Thickness of a film with (110) faces as a route to a target mean nearest-neighbour distance in Si2N2O (Cmc2_1)

The thickness of a film with (110) faces is varied until the mean nearest-neighbour distance of Si2N2O (Cmc2_1) comes to 1.6540 Å, within 0.0010 Å. The runs use r2SCAN in the unnamed plane-wave code. A run can be set up at 4.7, 9.4, 14.1 and 18.8 Å, but not at any other setting.

Starting at 9.4 Å, the calculation gives 1.6460 Å.
This is below the target, and one run cannot tell which way to move. A second run at 18.8 Å gives 1.6545 Å.
This is within the tolerance. The search is complete.